# Biaxial strain in the (001) plane required for a target strain normal to the plane in GaP (zinc blende)

The target is a strain normal to the plane of 0.77 % for GaP (zinc blende), within 0.10 %, and the setting to be found is the biaxial strain in the (001) plane. All runs use MACE-MPA-0 in MACE. Calculations can be run only at the following settings: -1.5, -0.75, +0.75 and +1.5 %.

At -1.5 %, the first calculation gives 1.43 %.

With the result too high, the choice of the next setting follows from the fact that a crystal that is stretched in a plane usually gets thinner across it. Running -0.75 % gives 0.73 %. With this result inside the tolerance, the search for 0.77 % is complete after two runs.